The biaxial strain in the (001) plane at which the density of Ba3ZrTi2O9 (P4/mmm) attains 6.19 g/cm³, to within 0.01 g/cm³, is to be determined. For this purpose, calculations are carried out with PET-MAD-S 1.6 using UPET 0.3.1. The settings open to calculation are restricted to -1, -0.5, 0, +0.5 and +1 %.

The first run, at +1 %, gives 6.02 g/cm³.

Because the current result is too low and stretching a crystal usually lowers its density, the search proceeds to +0.5 %. The value found there is 6.06 g/cm³.

From a straight line through the two most recent results, the target is expected at about -1.13 %. At -1 %, the closest setting available, 6.19 g/cm³ is obtained.

This value lies within the tolerance of the target, so the search is concluded after three runs.